### Finding the biaxial strain in the (100) plane that gives Si7Ge8Sn (Cm) a target strain normal to the plane

For Si7Ge8Sn (Cm), the strain normal to the plane should come to 1.82 %, within 0.20 %. Calculations with GFN1-xTB in tblite 0.8.0 determine the biaxial strain in the (100) plane needed. Calculations are available only at the following settings: -2.4, -1.2, +1.2 and +2.4 %.

At -1.2 %, the result is 0.82 %.
The value so far is too low. Since a crystal that is stretched in a plane usually gets thinner across it, the next run moves to -2.4 %, which gives 1.68 %.
Here the result meets the tolerance, and the search ends.